Here the question is which of 9 films that contain mercury reaches a work function of 4.47 eV within 0.07 eV, answered by calculating one candidate at a time with PBE in VASP.

Listed below is the mean nearest-neighbour distance for each candidate, as known from earlier calculations.

| candidate | crystal structure | film | mean nearest-neighbour distance (Å) |
|---|---|---|---|
| NaHg(001) | Cmcm | 5.4 Å | 3.15 |
| LiHg3(0001) | P6_3/mmc | 4.8 Å | 3.01 |
| KHg2(110) | Imma | 11.2 Å | 3.29 |
| ZnHgPd2(101) | – | 9 Å, Hg at the surface | 2.65 |
| HgPtPb4(100) | I422 | 15.1 Å | 2.95 |
| LaHg(110) | CsCl type | 11.1 Å | 3.31 |
| PrHg2(11-20) | P6/mmm | 5.1 Å | 3.27 |
| ZnHg(001) | – | 8 Å, Zn at the surface | 2.73 |
| InNi4HgSi2(110) | – | 8 Å, In at the surface | 2.44 |

Since, for films that contain mercury, a larger mean nearest-neighbour distance has mostly been found together with a smaller work function, this trend served as a guide for the choice.

First in line is LaHg(110), yielding 2.97 eV. Since the value is below the target, the next choice is ZnHg(001), whose mean nearest-neighbour distance is smaller at 2.73 Å. The result is 4.10 eV. From a straight line through the two most recent results, the target corresponds to a mean nearest-neighbour distance of roughly 2.54 Å. The nearest remaining candidate, InNi4HgSi2(110) (2.44 Å), gives 4.48 eV. Because this result lies within the tolerance, this crystal is the one sought, identified after three runs.